At what strain along [001] under uniaxial stress does the band gap of CdP4 (P2_1/c) reach 0.322 eV, within 0.007 eV? This is determined by calculations with PBE in VASP. The crystal structures had been relaxed beforehand with a different method, PBEsol. Runs can be carried out at the following settings only: 0, +0.75, +1.5 and +2.25 %.

A first run is made at 0 %. It gives 0.228 eV. Since the first run was made at an extreme setting and returned a value that was too low, the search can continue in one direction only. The next run used +1.5 % and gave 0.324 eV. This is within the tolerance, and the search ends here.